Setting the volume per atom of Ti3SiC2 (P6_3/mmc) by pressure

Task: find the pressure at which the volume per atom of Ti3SiC2 (P6_3/mmc) reaches 11.841 Å³, within 0.020 Å³. Calculations use r2SCAN in the unnamed code. Results can be obtained only for 0, 1.5, 3 and 6 GPa.

At 0 GPa, the first calculation gives 12.006 Å³.

The value so far is too high. Since pressure lowers the volume per atom, the next setting is 3 GPa. It gives 11.828 Å³.

That meets the target of 11.841 Å³ within the tolerance. No further runs are needed.

Interpolated estimate for exactly 11.841 Å³: about 2.78 GPa.